The question is which of 11 silver-doped crystals reaches a change in volume per atom of −0.4 %, within 0.1 %. I compute the candidates one by one with PBEsol in VASP.

Earlier calculations provide the distance to the site's neighbours for each candidate, as follows.

| candidate | crystal structure | defect | mean distance to neighbours (Å) |
|---|---|---|---|
| Na2MgZnAs2 | P-4m2 | Ag-doped, −2% biaxial strain in the (001) plane, cell of 24 atoms | 2.795 |
| MnAl2Te4 | I-42m | Ag-doped, cell of 28 atoms | 2.738 |
| Mg3Al2O6 | R3m | Ag-doped, cell of 44 atoms | 2.145 |
| MnS | R-3m | Ag-doped, cell of 28 atoms | 2.632 |
| ZrTi2PtSi4 | Pm | Ag-doped, cell of 32 atoms | 2.690 |
| LaOs4As12 | Im-3 | Ag-doped, cell of 34 atoms | 2.567 |
| ZnBe3Te4 | R3m | Ag-doped, cell of 32 atoms | 2.662 |
| Pb2TeSe | R-3m | Ag-doped, cell of 28 atoms | 2.947 |
| FeNiB2 | Amm2 | Ag-doped, cell of 24 atoms | 2.260 |
| Al2CuSiN4 | P-6m2 | Ag-doped, cell of 32 atoms | 2.004 |
| Mg2Zn3CdO6 | P3m1 | Ag-doped, cell of 36 atoms | 2.237 |

Earlier results for silver-doped crystals show that those with a larger distance to the site's neighbours mostly have a smaller change in volume per atom. I used this to choose among the candidates. My first calculation is for Ag-doped LaOs4As12 and gives 1.2 %. Since the value is above the target, I choose Ag-doped Pb2TeSe, whose distance to the site's neighbours is larger at 2.947 Å. Its result is −2.5 %. A linear estimate gives a distance to the site's neighbours of about 2.731 Å. The nearest remaining candidate is Ag-doped MnAl2Te4 with 2.738 Å, and its result is −0.4 %. The target is met by Ag-doped MnAl2Te4, at −0.4 %, after three runs.